Task: find the strain along [100] under uniaxial stress at which the transverse strain of FeNiPt2 (P4/mmm) reached -0.428 %, within 0.050 %. Calculations were run with EAM in LAMMPS. We could run the calculations at -1, -0.5, +0.5 and +1 %, and at no other settings.

Started at -1 %. Result: 0.466 %. The value so far was too high. Since a crystal that is stretched in one direction usually shrinks across it, the next run used -0.5 %, on the side this pointed to, and gave 0.240 %.

From a straight line through the last two points, the target lay at about +0.98 %. At +1 %, the nearest available setting, the result was -0.438 %. The result lay within the tolerance, so the search stopped there.